To find the thickness of a film with (100) faces at which the mean nearest-neighbour distance of Pt2Si (I4/mmm) comes to 2.4612 Å (within 0.0004 Å), I ran PBE calculations in VASP. Keep in mind that calculations could only be done for 6, 7.9, 9.9 and 11.9 Å.

Starting at 11.9 Å, the result is 2.4623 Å. With the first run at the end of the range already too high, the search could only move one way. Running 9.9 Å gave 2.4612 Å. Done: 9.9 Å gives 2.4612 Å, close enough to 2.4612 Å, after two runs.